The task is to find, among 12 crystals of space group P2/m, a crystal with a density of 6.0 g/cm³, within 0.1 g/cm³. The density is computed for one candidate after another, using PW91 in SIESTA 5.4.2.

The mean atomic mass of each candidate is already known. It is listed below.

| candidate | mean atomic mass (u) |
|---|---|
| Ni3AuSn4 | 106.0 |
| Cr7W | 68.5 |
| Ta2NbWO8 | 63.9 |
| WMo7 | 106.9 |
| InCu7O4 | 52.0 |
| Zr2TiN3 | 45.4 |
| GaInCu2O4 | 47.0 |
| Ta2NbWS8 | 74.6 |
| Ta2NbWSe8 | 105.9 |
| HfTi2NbN4 | 52.9 |
| ScInCu2O4 | 43.9 |
| TiNb2N3 | 45.9 |

For crystals of space group P2/m, earlier results link the mean atomic mass to the density. A higher mean atomic mass mostly comes with a higher density. The search follows this trend.

The search begins with Cr7W, which gives 9.3 g/cm³.

The result exceeds the target. The next candidate should have a lower mean atomic mass. We take ScInCu2O4, whose mean atomic mass is 43.9 u, and obtain 5.3 g/cm³.

The linear estimate gives a mean atomic mass of 48.2 u. The best match left is GaInCu2O4, at 47.0 u. The calculation gives 6.1 g/cm³.

The value matches the target within the tolerance. This crystal is the one sought, found after three runs.